For Ga4TeSe3 (P2/m), the aim is a volume per atom of 26.44 Å³, within 0.08 Å³, by adjusting the biaxial strain in the (001) plane. Each run is calculated with PBE+D3(BJ) in VASP. No settings other than 0, +1.5, +3 and +4.5 % were accessible to the calculations.

The initial run at 0 % yields 25.92 Å³. The value so far is too low. Since stretching a crystal usually gives it more volume, the next setting is +3 %, which gives 27.01 Å³.

A straight line through the last two runs reaches the target at about +1.4 %. The nearest available setting, +1.5 %, gives 26.48 Å³. The search thus ends after three runs, the target of 26.44 Å³ being met within the tolerance.

In order of execution, the runs are as follows.

```
strain (%)  volume per atom (Å³)
0                          25.92
3                          27.01
1.5                        26.48
```